The question here is at which biaxial strain in the (001) plane the minimum optical phonon frequency of Hf2Au (I4/mmm) reaches 72.19 cm⁻¹, within 0.50 cm⁻¹. Calculations with PET-OMat-S in UPET 0.3.1 are used to answer it. The available settings are limited to 0, +1.5, +3 and +4.5 %, and no runs are possible between or beyond them.

We start at 0 %, which gives 71.02 cm⁻¹.

The starting setting sat at the edge of what is available, and the value it produced is too low. That leaves only settings on one side. Running +3 % next gives 78.72 cm⁻¹.

The results at 0 % and +3 % bracket the target. A run at +1.5 %, between them, gives 72.27 cm⁻¹.

The value falls within the tolerance of the target, which completes the search in three runs.

If one interpolates between the runs, the 72.19 cm⁻¹ mark would be hit at roughly +1.40 %.